## Search over pressure for a target lattice parameter b in Na2LiS3 (Amm2)

We have been determining, by calculation with PBE in GPAW, which pressure gives Na2LiS3 (Amm2) a lattice parameter b of 12.4611 Å to within 0.0200 Å. Our runs are restricted to 0, 1.5, 3 and 4.5 GPa, which means any answer must come from among these points.

We began at 0 GPa and obtained 12.9297 Å. Since pressure usually shortens the lattice parameters, and the value found so far was too high, the search shifted to 3 GPa, where the result was 12.5874 Å. From a linear estimate based on the last two runs we expected the target at about 4.1 GPa, so we ran at 4.5 GPa, the closest setting available, and obtained 12.4492 Å. This lies within the tolerance, so the search ended here after three runs.

To close this part of the report, the table below sets out each run in the order in which it was made.

```
pressure (GPa)    b (Å)
0               12.9297
3               12.5874
4.5             12.4492
```